**Searching among crystals that contain tantalum for a prescribed density**

Which of 9 crystals that contain tantalum has a density of 7.90 g/cm³, within 0.30 g/cm³? Calculations with HSE06 in VASP answer this, one candidate at a time. The table below lists the mean atomic mass, already known, for each of the candidates.

| candidate | mean atomic mass (u) |
|---|---|
| Ba2TaAsO6 (Fm-3m) | 62.65 |
| TaCo2Ru (P4/mmm) | 99.97 |
| LiTaSe3 (R3c) | 84.96 |
| Sr2TaAlO6 (Fm-3m) | 47.92 |
| TaAgO3 (cubic perovskite) | 67.36 |
| LaTaO4 (Cmc2_1) | 63.98 |
| SrTaNO2 (P4mm) | 62.91 |
| Ta3MoC4 (Pm-3m) | 85.86 |
| K2TaNbO6 (R3m) | 44.80 |

The candidates are chosen with a rule drawn from earlier results for crystals that contain tantalum, in which those with a higher mean atomic mass have mostly shown a higher density.

A first calculation, for K2TaNbO6, gives 5.83 g/cm³.

Since the result falls short of the target, we turn to a higher mean atomic mass and take SrTaNO2, with 62.91 u, which gives 7.76 g/cm³.

The value lies within the tolerance, so this is the crystal the search was meant to find.